Na2GeO3 (Cmc2_1): setting the effective hole mass by means of biaxial strain in the (001) plane

This section describes a search for the biaxial strain in the (001) plane that brings the effective hole mass of Na2GeO3 (Cmc2_1) to 3.346 mₑ, within 0.009 mₑ. All runs use WC in SIESTA 5.4.2. The crystal structures used in these calculations had previously been relaxed with r2SCAN. The set of admissible settings is restricted to -3, -1.5, 0, +1.5 and +3 %.

Starting at 0 %, the value obtained is 3.266 mₑ.

The result lies below the target. To establish which way the value moves, a further run is made at +3 %. It yields 3.158 mₑ.

The last step went in the wrong direction, so the next run is made on the other side, at -1.5 %. It gives 3.284 mₑ.

The straight line through the two latest results crosses the target at about -3.7 %. Accordingly, the next run is made at -3 %, the closest available setting. It gives 3.342 mₑ.

The deviation from 3.346 mₑ is within the tolerance. The search is therefore complete after four runs.